The task is to find the biaxial strain in the (001) plane at which TiO2 (rutile) has a volume per atom of 10.343 Å³, within 0.020 Å³. The calculations are carried out with WC in SIESTA. Calculations are possible at 0, +0.75, +1.5 and +2.25 %, but not at any setting in between.

A first run at +0.75 % yields 10.450 Å³. Our value is too high. It is known that stretching a crystal usually gives it more volume, so the search continues with 0 %. This gives 10.345 Å³. As this falls within the tolerance, we stop the search, having made two runs in total.